The volume per atom of Na2CrO4 (Cmcm) depends on the share of Na replaced by Li. The setting at which it reaches 11.4 Å³, within 0.2 Å³, is located here by calculations with PET-OMAD-S in UPET 0.3.1. The available settings are restricted to 0, 25, 50, 75 and 100 %, and no intermediate values can be computed.

Starting at 0 %, one obtains 13.8 Å³. The first run used a setting at one end of the available range, and its result was too high. Only settings on one side therefore remain, and the next run uses 50 %, which gives 12.5 Å³. Drawing a straight line through the two most recent results, one expects the target at roughly 92 %. At 100 %, the nearest setting to this, the value is 10.6 Å³. According to a straight line through the last two points, the target lies at about 79 %. Of the available settings, 75 % is nearest. It yields 11.5 Å³. The deviation from the target is within the tolerance, and the search ends here.